Here we're looking for the biaxial strain in the (001) plane that gives KSrHfBiO6 (F-43m) a minimum direct gap of 3.12 eV, within 0.02 eV. The calculations are done with HSE06@PBE in GPAW. For the structures, we started from ones relaxed with PBEsol. We can only run it at 0, +0.75, +1.5 and +2.25 %, so those are the settings to pick from.

Our first run is at 0 %, and it comes out at 3.43 eV. Here the first run already used the outermost setting and landed too high. With only one side left to try, we take +1.5 %, and the result is 3.12 eV. That lands inside the tolerance around the target of 3.12 eV, so we stop.